**Screening crystals that contain aluminium for a particular shear modulus**

One at a time, 9 crystals that contain aluminium are examined with PET-MAD-S 1.6 in UPET to find a crystal whose shear modulus comes to 39.2 GPa, within 2.0 GPa. For each candidate, the mean nearest-neighbour distance is already known from previous calculations:

```
candidate     structure  mean nearest-neighbour distance (Å)
Al4Sb2AsP            Cm                               2.4857
AlCuAg2           I-4m2                               2.7635
AlGa3In4SbN7         Pm                               2.0365
AlB3SbP3           Amm2                               2.0844
AlGaIn2N4            Pm                               1.9650
AlIn3SbAs3         P3m1                               2.6201
GaAlP2              R3m                               2.3650
Al4In2PN5          P3m1                               1.9508
LiAl              Fd-3m                               2.7434
```

Among crystals that contain aluminium, previous calculations indicate that a larger mean nearest-neighbour distance usually goes with a lower shear modulus. This trend informs which candidate to examine next. Calculated first, AlB3SbP3 has a shear modulus of 77.6 GPa. Too high, then. Moving to a larger mean nearest-neighbour distance leads to LiAl (2.7434 Å), for which the calculation returns 38.1 GPa. This crystal is therefore the one sought, and the search ends here.